# The strain along [0001] under uniaxial stress at which CuSn (NiAs type) attains a given volume per atom

Calculations with PBEsol in the unnamed plane-wave code serve to find the strain along [0001] under uniaxial stress at which the volume per atom of CuSn (NiAs type) equals 18.40 Å³ within 0.02 Å³. Calculations are available only at -2, -1, 0, +1 and +2 %.

The search starts at 0 %, which gives 18.28 Å³.

The value so far is too low. Since stretching a crystal usually gives it more volume, the next setting is +1 %, which gives 18.37 Å³.

Continuing in the same direction, the run at +2 % gives 18.45 Å³.

The target of 18.40 Å³ lies between the results for the neighbouring settings +1 % and +2 %, yet neither comes within the tolerance. The closer is +1 %, with 18.37 Å³, and a straight line between the two results reaches the target at about +1.4 %.